# Search over biaxial strain in the (001) plane for a chosen volume per atom of LuVO4 (I4_1/amd)

Target for LuVO4 (I4_1/amd): a volume per atom of 13.12 Å³, within 0.02 Å³. I vary the biaxial strain in the (001) plane and calculate each setting with SevenNet-0+D3(BJ) in SevenNet. I can only run the calculations at 0, +0.8, +1.6 and +2.4 %.

Starting point: +2.4 %, giving 13.26 Å³. The value so far is too high. Since stretching a crystal usually gives it more volume, I moved to +1.6 %, which gives 13.12 Å³. That is within the tolerance, so I stop here after two runs.